Of 9 crystals of space group Imm2 that contain antimony, the one whose mean nearest-neighbour distance equals 2.682 Å to within 0.007 Å is to be identified. Calculations are done singly, with CHGNet 0.3.0 using the chgnet package.

As a guide, the mean atomic mass of each candidate is tabulated below.

```
candidate,mean atomic mass (u)
Al2In3Sb3As2,91.4
AlGa2SbAs2,73.0
AlIn2SbP2,73.4
In3SbP2,88.0
AlGa6Sb7,92.7
Al2GaSb2As,73.7
AlGa2Sb3,88.6
AlGa2SbP2,58.4
Ga5SbAs4,77.0
```

Among crystals of space group Imm2 that contain antimony, a higher mean atomic mass has in earlier results mostly gone with a larger mean nearest-neighbour distance, and the selection is made accordingly. Starting with AlGa2SbAs2, the result was 2.516 Å. The value lies below the target. The next calculation was for AlGa6Sb7, which has a higher mean atomic mass (92.7 u), and the result was 2.684 Å. The result matches the target of 2.682 Å, so this is the crystal that was looked for. The search took two runs.